We want to find the share of Se replaced by Te at which MgSe (rock salt) has a shear modulus of 35.8 GPa, to within 0.3 GPa. The calculations use r2SCAN in the unnamed code. Keep in mind that the runs are limited to 0, 16.7, 66.7, 83.3 and 100 %.

At 83.3 %, the first result is 35.2 GPa.

That is too low, and one run cannot tell us which way to go, so we try 66.7 % next. It gives 36.6 GPa.

So the search ends without a match. Between 66.7 % and 83.3 % the result crosses 35.8 GPa, yet both results miss the tolerance. We report 83.3 %, which gives 35.2 GPa, as the closest. A linear estimate puts the target at about 76 %.